The question is at which strain along [001] under uniaxial stress the minimum direct gap of LaLuAl2O6 (I-42m) reaches 3.88 eV, within 0.02 eV. Calculations with PBE in Quantum ESPRESSO answer it. Calculations are available only at 0, +1.2, +2.4 and +3.6 %, so the answer must be chosen from these settings.

At 0 %, the starting point, the result is 3.95 eV.
The value from the first run, made at a limiting setting, exceeds the target. The search therefore continues on the only side left, where +2.4 % gives 3.73 eV.
From a linear estimate based on the last two runs, the target should lie near +0.8 %. The run at +1.2 %, the nearest available setting, gives 3.84 eV.
Between the neighbouring settings 0 % and +1.2 % the result crosses 3.88 eV, but no available setting lands within the tolerance. The closest is +1.2 %, at 3.84 eV. A linear estimate puts the crossing at about +0.8 %.